We're looking among 11 crystals that contain rubidium for one with an elastic constant C11 of 93.71 GPa, to within 3.00 GPa. We work through them one by one, using PET-MAD-S 1.6+D3(BJ) in UPET 0.3.1. From earlier calculations we already know the formation energy for every candidate. The table lists them.

```
candidate,formation energy (eV/atom)
CsRb4Ca2As3 (I4/mmm),-0.74
Rb2CdCl2F2 (P4/mmm),-2.39
Rb2BaZnF6 (P4/mmm),-3.13
Rb4TiPtH12 (P-3m1),-0.25
Cs4RbCa2As3 (I4/mmm),-0.73
Rb2CaZnF6 (P4/mmm),-3.32
Rb2TaNbS6 (Fm-3m),-1.29
CsRbSnF6 (P3m1),-3.05
Rb4SrSe2F2 (P4/mmm),-1.81
RbLaF4 (R-3m),-4.03
Rb4TiPtCl12 (P-3m1),-1.84
```

For crystals that contain rubidium, a higher formation energy has mostly gone with a lower elastic constant C11 in earlier results, so that's a useful guide here.

1. We begin with Rb2CdCl2F2 and get an elastic constant C11 of 60.13 GPa.
2. Too low. Next is Rb2CaZnF6, whose formation energy is lower at -3.32 eV/atom, and it gives 123.48 GPa.
3. Fitting a straight line through the last two results, we'd want a formation energy of roughly -2.88 eV/atom. CsRbSnF6 comes closest among the rest at -3.05 eV/atom. It gives 51.23 GPa.
4. The linear estimate from the last two results says formation energy should be about -3.21 eV/atom. We take Rb2BaZnF6, with -3.13 eV/atom, the closest left, and get 95.61 GPa.

So the search stops here: this crystal is the one, found after four runs.